**Which pressure gives RuPbO3 (cubic perovskite) the wanted net spin moment per atom**

This search sought the pressure giving RuPbO3 (cubic perovskite) a net spin moment per atom of 0.333 μB, within 0.004 μB. All runs used PBE with the unnamed code. Runs were possible only at 0, 2.5, 5, 7.5 and 10 GPa.

At 0 GPa, the first run gave 0.367 μB.

Since the opening run sat at the edge of the available settings and came out too high, only one direction was left to search. 5 GPa followed and returned 0.331 μB.

The result fell inside the tolerance, so no further runs were made. The search took two runs.